To find a crystal with a volume per atom of 13.32 Å³, within 0.50 Å³, among 10 crystals of space group F-43m, the candidates are calculated successively with SevenNet-0 in SevenNet.

The following table lists the candidates together with their known mean atomic mass.

| candidate | mean atomic mass (u) |
|---|---|
| Ga2AsP | 61.34 |
| ZrNbFe4 | 67.92 |
| BaNaSnBiO6 | 58.40 |
| SiPbO4 | 49.88 |
| BaCaMgTeO6 | 42.53 |
| GaInSb2 | 107.02 |
| MgIn2N2F2 | 45.71 |
| AlCu2Mo | 62.51 |
| Li4FeF7 | 18.05 |
| SrCaZrSnO6 | 43.36 |

Earlier results for crystals of space group F-43m show that those with a higher mean atomic mass mostly have a larger volume per atom, and this guides the choice of candidates.

The search begins with ZrNbFe4, whose volume per atom is calculated to be 13.94 Å³. Since the value exceeds the target, the next candidate should have a lower mean atomic mass. The choice falls on AlCu2Mo (62.51 u), which gives 13.51 Å³. This identifies the crystal sought, and the search concludes after two runs.